Which of the crystals of space group P4/mmm has the wanted longitudinal speed of sound?

In this exercise, the longitudinal speed of sound of 11 crystals of space group P4/mmm is calculated one at a time with PET-MAD-S 1.6 in UPET until one comes within 0.200 km/s of 9.127 km/s. From earlier calculations, the mean nearest-neighbour distance is already known for each candidate:

```
candidate   mean nearest-neighbour distance (Å)
Ca3PbF8                                    2.39
BaYSe2F                                    2.70
Cd3PtTeSe3                                 2.82
Al5PtW2                                    2.73
TiVC2                                      2.12
ZnSnTeSe                                   2.89
LaIn2Sn                                    3.32
CsRbClF                                    3.13
Rb2AgSbI6                                  3.16
YSc2N3                                     2.25
BaSrF4                                     2.56
```

Earlier results for crystals of space group P4/mmm show that those with a larger mean nearest-neighbour distance mostly have a lower longitudinal speed of sound, and this guides the choice.

The search begins with Al5PtW2, whose longitudinal speed of sound is 5.411 km/s.

With the value below the target, TiVC2 is chosen for its smaller mean nearest-neighbour distance of 2.12 Å. It yields 9.169 km/s.

Here the search ends, since this is the crystal we wanted.